### Tuning the mean nearest-neighbour distance of Si3SnC4 (P3m1) by biaxial strain in the (0001) plane

For Si3SnC4 (P3m1), the biaxial strain in the (0001) plane is sought at which the mean nearest-neighbour distance equals 1.9209 Å within a tolerance of 0.0020 Å. The mean nearest-neighbour distance is calculated with GFN1-xTB using tblite 0.8.0. Calculations are available only at -3, -1.5, 0, +1.5 and +3 %.

At -3 %, the starting point, the calculation gives 1.9084 Å.

So far the result is too low. It is known that stretching a crystal usually moves its atoms apart. The search therefore moves to 0 %, and the result there is 1.9344 Å.

A straight line through the last two runs reaches the target at about -1.6 %. The nearest available setting lies at -1.5 %, where the result is 1.9221 Å.

The result meets the target of 1.9209 Å within the tolerance, so the search stops after three runs.

The following table gives all runs in the order in which they were made.

| strain (%) | mean nearest-neighbour distance (Å) |
|---|---|
| -3 | 1.9084 |
| 0 | 1.9344 |
| -1.5 | 1.9221 |